### Si2Sn (I-4m2): biaxial strain in the (001) plane needed for a given volume per atom

Goal: find the biaxial strain in the (001) plane at which the volume per atom of Si2Sn (I-4m2) reaches 23.92 Å³, within 0.04 Å³. Calculated with PBEsol in VASP 6.6.1. The available settings are -2.25, -1.5, -0.75 and 0 %. Nothing in between can be run.

Initial setting −2.25 %. Got 23.79 Å³.

So far the value is too low. We know that stretching a crystal usually gives it more volume. That points to −0.75 %, which gives 24.22 Å³.

A line through the last two points hits the target near −1.80 %. Closest option is −1.5 %. Got 24.01 Å³.

There is no setting that works. −2.25 % gives a result on one side of 23.92 Å³, −1.5 % on the other. Both are outside the tolerance. We keep −1.5 %, with 24.01 Å³, as the closest. Between the two, a straight line reaches the target at about −1.81 %.